The aim is to find which of 12 crystals that contain molybdenum has a formation energy of −0.526 eV/atom within 0.040 eV/atom. Calculations with r2SCAN in VASP treat the candidates one after the other.

For every candidate, the mean atomic mass is already known and appears in the table below.

| candidate | structure | mean atomic mass (u) |
|---|---|---|
| TaNbW5Mo | R3m | 161.1 |
| Nb2Cr3Mo | R-3m | 73.0 |
| NbWMoSi6 | I4mm | 60.1 |
| TiMoN | I4_1md | 52.6 |
| NbMoSiC | R3m | 57.2 |
| WMo2N3 | Cmc2_1 | 69.6 |
| Hf3Mo3C2N4 | P3m1 | 75.3 |
| WMo3O8 | P2/m | 50.0 |
| ZrWMo2Si4 | Pmm2 | 72.4 |
| WMo7N8 | P3m1 | 60.5 |
| WMoSe6 | P4mm | 94.2 |
| TaMoC2 | P-6m2 | 75.2 |

Among crystals that contain molybdenum, earlier results indicate that the mean atomic mass and the formation energy mostly rise together, with a higher mean atomic mass pointing to a higher formation energy. This guides the search.

The first candidate is TaMoC2, whose formation energy comes out at −0.252 eV/atom.

Since the result is too high, the next candidate has a lower mean atomic mass. WMo7N8 (60.5 u) gives −0.513 eV/atom.

The value matches the target of −0.526 eV/atom within the tolerance, so this crystal ends the search after two runs.